**The pressure required for a target lattice parameter a of Co2NiPdPt2 (C2/m)**

Calculations with SevenNet-0 in SevenNet are used to find the pressure that brings the lattice parameter a of Co2NiPdPt2 (C2/m) to 8.278 Å, within 0.003 Å. Calculations are available only at the following settings: 0, 1.5, 3 and 6 GPa.

At 0 GPa, the first run yields 8.293 Å.

It is known that pressure usually shortens the lattice parameters. As the value is too high, the search moves to 1.5 GPa and obtains 8.276 Å.

The result meets the target of 8.278 Å within the tolerance, so no further run is needed. The search took two runs.